Dependence of the Poisson's ratio of TaNbP2 (C2) on the share of P replaced by N

At what share of P replaced by N does the Poisson's ratio of TaNbP2 (C2) come to 0.2807, within 0.0020? To find out, calculations were run with PET-OMat-S in UPET. Calculations are available only at the settings 33.3, 66.7, 83.3 and 100 %.

The first run, at 100 %, gives 0.2335. The result of the first run, made at an end of the range, is too low. Only settings on one side are left, and 66.7 % comes next, giving 0.2818. This is close enough to the target of 0.2807, and the search stops.